At which number of layers does the ionisation energy of WTe2 (P6_3/mmc) come to 4.783 eV, within 0.005 eV? We answered this with LDA calculations in SIESTA. Only 1, 2, 3 and 4 layers are available as settings for the runs.

We started at 1 layer. This gives 4.939 eV. Since the first run used an extreme setting and came out too high, the search could only continue in one direction. 3 layers was next and gave 4.793 eV. The value moved toward the target but did not reach it. The next run, at 4 layers, gives 4.781 eV. This meets the target within the tolerance. The search required three runs.